This search finds the biaxial strain in the (001) plane for which the band gap of Sr2TiSnO6 (I4/m) equals 3.043 eV within 0.006 eV. Calculations: PBEsol, VASP. The search is limited to -0.5, 0, +0.5 and +1 %. Runs at other settings are not possible.

At +1 %, the first run gives 2.968 eV. After a first run at the end of the range that came out too low, only one direction is left. +0.5 % gives 3.007 eV. A linear estimate from the last two runs points to about +0.04 %. We run the nearest setting, 0 %, and get 3.046 eV. This is within the tolerance, so the search ends.